# Which of the crystals that contain strontium reaches the wanted Young's modulus

Which of 11 crystals that contain strontium reaches a Young's modulus of 85.4 GPa, within 8.0 GPa? To answer this, the Young's modulus is computed with PBEsol in VASP for one candidate at a time. As a starting point, the workflow draws on earlier calculations of the formation energy, listed here for every candidate.

```
candidate,formation energy (eV/atom)
SrTaNiAs2 (I-4m2),-0.6335
SrHfO3 (cubic perovskite),-3.4734
Sr2PtSeO6 (C2/m),-1.6500
SrAl2Bi2 (P6_3/mmc),-0.2549
BaSrCd4As4 (C2/m),-0.6242
SrCaTi2O6 (Fm-3m),-3.2480
SrCa2S3 (P-3m1),-2.1904
Ba4Sr2H3N3 (C2/m),-0.6451
SrZrSeO2 (P4/mmm),-2.6026
SrMoO4 (I4_1/a),-2.6421
SrPd5 (P6/mmm),-0.3362
```

In earlier results for crystals that contain strontium, crystals whose formation energy is higher mostly have a Young's modulus that is lower, which serves as a guide for the selection.

1. The search starts with SrAl2Bi2, and the calculation gives 58.3 GPa.
2. Since the result lies below the target, a crystal with a lower formation energy is taken next: Ba4Sr2H3N3, at -0.6451 eV/atom, which gives 55.3 GPa.
3. The result for Ba4Sr2H3N3 moved away from the target, against the rule of thumb, which shows that formation energy is not all that matters. The search continues. Since the result lies below the target, a crystal with a lower formation energy is taken next: Sr2PtSeO6, at -1.6500 eV/atom, which gives 79.2 GPa.

This crystal is therefore the one the search was looking for, and the search ends after three runs.